Task: among 8 crystals with the fluorite structure, find one with a minimum direct gap of 3.678 eV ± 0.090 eV. Candidates are calculated one by one with PBEsol in FLEUR. Geometries: relaxed earlier with r2SCAN. Already available for all candidates is the mean atomic mass:

\begin{tabular}{lr}
\hline
candidate & mean atomic mass (u) \\
\hline
SnO2 & 50.24 \\
CeO2 & 57.37 \\
CaF2 & 26.02 \\
CdF2 & 50.14 \\
SrI2 & 113.81 \\
HgF2 & 79.53 \\
ZrO2 & 41.07 \\
HfO2 & 70.16 \\
\hline
\end{tabular}

For crystals with the fluorite structure, a higher mean atomic mass has mostly been found together with a smaller minimum direct gap in earlier results. The next candidate was selected on this basis. Starting with CeO2, a minimum direct gap of 2.037 eV is obtained. The value falls short of the target. A lower mean atomic mass is chosen, that of ZrO2 (41.07 u), giving 3.707 eV. This matches the target within the tolerance, and the search ends with this crystal.